We look for the thickness of a film with (010) faces that gives MgSiN2 (Pna2_1) a band gap of 2.96 eV, within 0.02 eV. Each run is a rev-vdW-DF2 calculation in CP2K. The structures used here come from an earlier relaxation with r2SCAN, which is another method. The available settings are 6.5, 9.7, 12.9 and 16.2 Å. No other values can be used.

The first run is at 6.5 Å. It gives 2.61 eV.

The first setting was at the edge of the range. Its result is too low. The remaining settings all lie on one side of it. Next comes 12.9 Å, which gives 2.95 eV.

The run at 12.9 Å gives 2.95 eV. This is within the tolerance, so the search ends after two runs.